**A wanted volume per atom for ZnTe (P6_422), reached by changing the biaxial strain in the (0001) plane**

This search looks for the biaxial strain in the (0001) plane that gives ZnTe (P6_422) a volume per atom of 26.795 Å³, within 0.030 Å³. All runs use MACE-MPA-0 in MACE 0.3.16. The choice is limited to 0, +0.75, +1.5 and +2.25 %. Runs at other settings are not possible.

Starting point: 0 %. Result: 26.574 Å³.

Stretching a crystal usually gives it more volume. The value so far is too low. So +0.75 % is tried next. It gives 26.775 Å³. This is close enough. The search is complete after two runs.